Setting the strain along [1-100] under uniaxial stress to get the target mean nearest-neighbour distance for Zn5Se2S3 (R3m)

I wanted to find the strain along [1-100] under uniaxial stress at which Zn5Se2S3 (R3m) has a mean nearest-neighbour distance of 2.383 Å (tolerance 0.001 Å), so I ran VASP with PBE at several settings. The settings available to me are -2, -1, 0, +1 and +2 %, and nothing in between.

I started at -1 % and got 2.385 Å. The value so far was too high. Since stretching a crystal usually moves its atoms apart, I knew which side to go to, and the next run at -2 % gave 2.382 Å. This meets the target of 2.383 Å within the tolerance, and I ended the search after two runs.